# Control of band gap in B6AsP5 (Cm) by shear strain between [001] and [010]

In this example, runs with PBEsol+D3(BJ) in GPAW are made at different settings of shear strain between [001] and [010] until the band gap of B6AsP5 (Cm) lies within 0.010 eV of 0.871 eV. Structural relaxation preceded the calculations and was done with r2SCAN. For this question, the available settings are 0, +1.12, +2.25 and +3.38 % only.

Starting at 0 %, the calculation gives 1.167 eV. An extreme setting was used first, and the value it produced is above the target. Because no setting lies further out, the search proceeds inward to +1.12 %, which gives 1.092 eV.

Since the last step did not go far enough, the search proceeds to +3.38 %, where the result is 0.878 eV. This agrees with the target of 0.871 eV to within the tolerance, which ends the search after three runs.